Among 13 crystals with the rock-salt structure, one with a maximum zone-centre phonon frequency without LO shift of 183.36 cm⁻¹ ± 10.00 cm⁻¹ is sought. Each candidate is calculated in turn, using PBE in GPAW.

Previously calculated volumes per atom of the candidates are as follows.

```
candidate,volume per atom (Å³)
TaSi,17.1
BaS,33.4
LaSe,28.4
LuS,19.5
SnP,21.8
YN,14.7
HfB,14.2
TiN,9.6
LaS,25.4
BaSe,37.1
GeSn,24.3
NaF,12.9
ScN,11.4
```

Earlier results for crystals with the rock-salt structure show that those with a larger volume per atom mostly have a lower maximum zone-centre phonon frequency without LO shift. This guides the choice of candidates.

1. LuS is calculated first: 270.22 cm⁻¹.
2. Above target. LaS, whose volume per atom is larger at 25.4 Å³, gives 252.86 cm⁻¹.
3. Too high. Next is LaSe, with the larger volume per atom of 28.4 Å³, giving 176.57 cm⁻¹.

This is the crystal that was sought. The search ends.